Using r2SCAN in VASP, we calculate the effective electron mass of 10 crystals that contain cadmium one after the other until one reaches 0.22 mₑ within 0.01 mₑ. The geometries rest on PBEsol, with which we relax each crystal before the calculations reported here. The starting point is the minimum direct gap of each candidate, which earlier calculations supply as follows.

```
candidate           minimum direct gap (eV)
BaCdSbF (P4/nmm)                       0.55
MgCdTe2 (P-4m2)                        2.07
CaMg2CdS4 (Cm)                         3.19
MgCd3HgS5 (R3m)                        1.13
Mg2ZnCdTe4 (P3m1)                      1.70
CdSnTeS (P3m1)                         1.26
MgCd2Se2S (Cmc2_1)                     2.02
Sc2Zn2CdO6 (R3m)                       1.88
CdF2 (rutile)                          3.53
Cd4Te2SeS (Pm)                         0.61
```

The choice of candidates draws on earlier results for crystals that contain cadmium: within this group, a larger effective electron mass mostly accompanies a larger minimum direct gap. We take CdSnTeS first and obtain an effective electron mass of 0.41 mₑ. The value lies above the target. We therefore choose Cd4Te2SeS, with a smaller minimum direct gap of 0.61 eV, and obtain 0.11 mₑ. From a linear estimate through the last two points, the target requires a minimum direct gap near 0.85 eV. The nearest remaining candidate is MgCd3HgS5, at 1.13 eV, which gives 0.15 mₑ. After three runs, the search ends without a match. The results so far, together with the rule that guides the search, place the wanted crystal at a minimum direct gap between 1.13 eV and 1.26 eV, but none of the untried candidates falls in that range. The closest result belongs to MgCd3HgS5, at 0.15 mₑ.